Using HISS in the unnamed code, the longitudinal speed of sound was calculated for one candidate at a time, to find which of 12 crystals that contain aluminium reaches 3.915 km/s, within 0.200 km/s. The candidates are listed below together with their mean atomic mass, which was already available.

| candidate | mean atomic mass (u) |
|---|---|
| Zn2AlAgTe4 (I-42m) | 97.0 |
| AlB3As2P2 (Fmm2) | 33.9 |
| Al2Cu2SeS3 (C2) | 44.5 |
| NaZn2AlTe4 (I-42m) | 86.4 |
| BaMgAl3 (I-4m2) | 48.5 |
| Al2Ru (Fddd) | 51.7 |
| TiAlAg2 (P4/mmm) | 72.6 |
| Li2Al2SeS3 (C2) | 30.4 |
| Y3AlO (Pm-3m) | 61.9 |
| Zn2AlAuTe4 (I-42m) | 108.1 |
| Al3BAs2P2 (Fmm2) | 37.9 |
| Al2Ru (Cmcm) | 51.7 |

Among crystals that contain aluminium, a higher mean atomic mass has mostly gone with a lower longitudinal speed of sound in earlier results, and the search uses this.

1. Starting with Al3BAs2P2, the calculated longitudinal speed of sound is 7.532 km/s.
2. Too high, so we looked for a higher mean atomic mass. The choice is Zn2AlAgTe4, whose mean atomic mass is 97.0 u, and the result is 3.844 km/s.

That settles it. This crystal is the one looked for, after two runs in total.